## Identifying a crystal with the required minimum direct gap among crystals that contain silicon

This section describes a search among 11 crystals that contain silicon for one whose minimum direct gap equals 8.0 eV, within 0.2 eV. Each candidate is calculated individually with HSE06 in VASP. Prior to these calculations, all structures were relaxed with r2SCAN.

For all candidates, the mean atomic mass is available in advance. The values are as follows.

```
candidate    structure  mean atomic mass (u)
KScSiO4           P6_3                 25.16
Li2MgSiSe3S         Cm                 41.91
TiSiO4           I-4m2                 23.32
HfSi2SnO8         Cmmm                 40.11
Si2Ge            P-3m1                 42.93
SiO2              Pbca                 20.03
TiSiC2            P3m1                 24.99
Si7Ge9            P3m1                 53.14
Cu4SiGeS6           P1                 45.60
CaSiN2           I-42d                 24.04
HfSiC2            P3m1                 57.65
```

Earlier results for crystals that contain silicon show that those with a higher mean atomic mass mostly have a smaller minimum direct gap. This relation is used to guide the choice of candidates.

1. The first candidate is TiSiO4, whose minimum direct gap comes out as 4.0 eV.
2. The value lies below the target. The search therefore moves to SiO2, whose mean atomic mass of 20.03 u is lower, and obtains 8.0 eV.

This is the crystal that was sought, and the search concludes here.